At which thickness of a film with (100) faces does the mean nearest-neighbour distance of Li3PS4 (I-42m) reach 2.165 Å, within 0.001 Å? r2SCAN+rVV10 calculations in the unnamed code answer this. The available settings are 5.5, 8.3, 11.1 and 13.9 Å, and no others.

Starting point: 5.5 Å, giving 2.140 Å. The first run used an end setting of the range and its result was too low, so only settings on one side remain. The next is 8.3 Å, which gives 2.153 Å. The value moved toward the target without reaching it. Going further, to 13.9 Å, gives 2.165 Å. The result is close enough to 2.165 Å, and the search ends here.